Target: a mean nearest-neighbour distance of 2.1695 Å for BaSrZr2O6 (Imm2), within 0.0020 Å. Setting: biaxial strain in the (010) plane. Method: SevenNet-l3i5+D3(BJ) in SevenNet 0.13.0. Calculations are available only at -3, -2, -1 and 0 %.

The search begins at 0 %, with a result of 2.2126 Å. So far the value is too high. The next setting is -1 %, chosen because stretching a crystal usually moves its atoms apart. It gives 2.1982 Å. A linear estimate from the last two runs gives about -3.0 %. We run at -3 %, the closest setting, and obtain 2.1705 Å. This value is close enough to 2.1695 Å. The search is complete after three runs.